This search looks for the share of Bi replaced by Sb that gives Bi2Te3 (R-3m) a volume per atom of 33.29 Å³, within 0.10 Å³. All runs use PBE+D3(BJ) in VASP. Runs can only be done at the following settings: 0, 12.5, 50, 87.5 and 100 %.

Our first run is at 87.5 %, with a result of 31.68 Å³. The value is too low, but one run does not show the direction. We try 12.5 % next and get 33.33 Å³. With that, the result is inside the tolerance and no further runs are needed. Interpolating between the runs, we would expect exactly 33.29 Å³ at about 14.3 %.